Which of the crystals that contain tantalum comes closest to the wanted formation energy

Among 12 crystals that contain tantalum, one is sought whose formation energy equals -0.7564 eV/atom to within 0.0300 eV/atom. Candidates are calculated one by one with PBEsol in VASP 6.6.1. The table gives the known mean atomic mass for every candidate.

| candidate | structure | mean atomic mass (u) |
|---|---|---|
| TaW3CN3 | Cm | 98.31 |
| Ta4Ag | I4/mmm | 166.33 |
| TaVO4 | Cmc2_1 | 49.31 |
| TaW2MoSi6Ge2 | I4mm | 79.86 |
| HfTaSi2 | R-3m | 103.90 |
| TaW2C | R-3m | 140.16 |
| Ta2MoSi5Ge | Cm | 74.55 |
| K3Ta2NbSe9 | P4/mmm | 85.52 |
| Hf4Ta5MoSi6 | P3 | 117.70 |
| Hf7TaSi8 | Pmmm | 103.44 |
| TiTaNbC3 | Imm2 | 59.63 |
| ZrTa3C4 | Cmmm | 85.26 |

The choice is guided by earlier results for crystals that contain tantalum. In these, a higher mean atomic mass mostly accompanies a higher formation energy.

1. The search starts with HfTaSi2, which gives -0.3562 eV/atom.
2. To bring the value down, a candidate with a lower mean atomic mass is taken: K3Ta2NbSe9, at 85.52 u. The result is -0.7579 eV/atom.

This crystal fulfils the condition. The search ends after two runs.